Among 8 films with (001) faces, one with an ionisation energy of 5.661 eV, within 0.100 eV, was sought. Each candidate was calculated in turn with HSE06@PBE in GPAW. These calculations used structures relaxed previously with PBE.

The candidates, with their band gap from earlier calculations, were as follows.

<table>
<tr><th>candidate</th><th>crystal structure</th><th>film</th><th>band gap (eV)</th></tr>
<tr><td>SnO2(001)</td><td>Pbcn</td><td>10.6 Å</td><td>1.861</td></tr>
<tr><td>SiO2(001)</td><td>P4_32_12</td><td>7.1 Å</td><td>5.426</td></tr>
<tr><td>Na4SnS4(001)</td><td>P-42_1c</td><td>3.5 Å</td><td>3.119</td></tr>
<tr><td>MgTa2O6(001)</td><td>P4_2/mnm</td><td>18.5 Å</td><td>4.714</td></tr>
<tr><td>AgBr(001)</td><td>rock salt</td><td>8.8 Å</td><td>2.208</td></tr>
<tr><td>Mg2ZnSnO4(001)</td><td>–</td><td>9 Å, Sn at the surface</td><td>3.243</td></tr>
<tr><td>ZnAs(001)</td><td>Pbca</td><td>3.8 Å</td><td>1.600</td></tr>
<tr><td>Bi2Se3(001)</td><td>Pnma</td><td>11.4 Å</td><td>1.850</td></tr>
</table>

Among films with (001) faces, earlier results had shown that the ionisation energy was mostly higher where the band gap was larger. The candidates were picked with this in mind.

The search began with MgTa2O6(001), which gave 8.798 eV. This was too high, so a crystal with a smaller band gap came next: SnO2(001), whose band gap was 1.861 eV. It gave 8.661 eV. The value was above the target. A smaller band gap was needed, and ZnAs(001), at 1.600 eV, gave 5.069 eV. By a straight line through the last two points, the target lay at a band gap of about 1.643 eV. Among the remaining candidates Bi2Se3(001) was nearest (1.850 eV) and gave 5.931 eV. Search stopped after four runs. The results and the guiding rule placed the band gap of the wanted crystal between 1.600 eV and 1.850 eV. No candidate left untried had a band gap in that interval. Closest result: Bi2Se3(001), with 5.931 eV.